**Adjusting the share of Sb replaced by As to reach a target mean nearest-neighbour distance in BaMg2Sb2 (P-3m1)**

For BaMg2Sb2 (P-3m1), the aim was to find the share of Sb replaced by As at which the mean nearest-neighbour distance reaches 3.0116 Å, to within 0.0090 Å. The calculations were made with PBEsol in VASP. The calculations can only be carried out at 0, 25, 50, 75 and 100 %, so the answer is limited to these settings.

A first run at 25 % gave a value of 2.9186 Å. This value is too low. As one run does not show which way to go, I tried 50 % next, which gave 2.8740 Å.

This step went in the wrong direction, so I tried 0 % on the other side. The result was 3.0074 Å. With this result the target is met within the tolerance, after three runs.